A screen of crystals of space group Pm by effective hole mass

The question is which of 13 crystals of space group Pm has an effective hole mass of 0.387 mₑ, within 0.050 mₑ. To answer it, the effective hole mass is calculated with LAK in VASP, one candidate after the other. All geometries had been relaxed with r2SCAN prior to the calculations reported here. Below, the band gap of each candidate is given as found in earlier calculations.

| candidate | band gap (eV) |
|---|---|
| Cd4Te2SeS | 0.75 |
| Si2GeSnO8 | 3.54 |
| Y2Al3B3N8 | 1.99 |
| HfSi2GeO8 | 2.84 |
| YScIn2N4 | 1.88 |
| MgHg3S4 | 0.85 |
| Al7GaP8 | 2.47 |
| Al2In2SbAs2P | 0.88 |
| Mg3Zn5Se8 | 2.77 |
| Mg3Zn5Te8 | 2.28 |
| Si5Sn3 | 0.75 |
| In8As5P3 | 0.87 |
| Mg3Zn5S8 | 3.61 |

Earlier results indicate that, for crystals of space group Pm, the effective hole mass is mostly larger where the band gap is larger. The choice of candidates follows this pattern.

1. First in line is Y2Al3B3N8, with a calculated value of 1.518 mₑ.
2. The result lies above the target. The next candidate therefore has a smaller band gap: Si5Sn3, at 0.75 eV, which gives 0.169 mₑ.
3. A linear estimate based on the last two results points to a band gap of about 0.95 eV, and Al2In2SbAs2P, the nearest remaining candidate at 0.88 eV, yields 0.360 mₑ.

With this result, the search has found its crystal after three runs.